At what biaxial strain in the (0001) plane is the in-plane stress of ScAlN2 (P3m1) equal to 5.037 GPa, within 0.700 GPa? We answer with PBE runs in VASP 6.6.1. Runs are possible only at -3, -1.5, +1.5 and +3 %.

Run 1, at -1.5 %, gives -3.744 GPa. So far the result is too low, and more stretching needs more tensile stress. This points to +1.5 %, which gives 3.009 GPa. By a straight line through the last two runs, the target lies at about +2.4 %. Running +3 %, the closest available, yields 5.108 GPa. The result meets the target 5.037 GPa within the tolerance, so no further run is needed.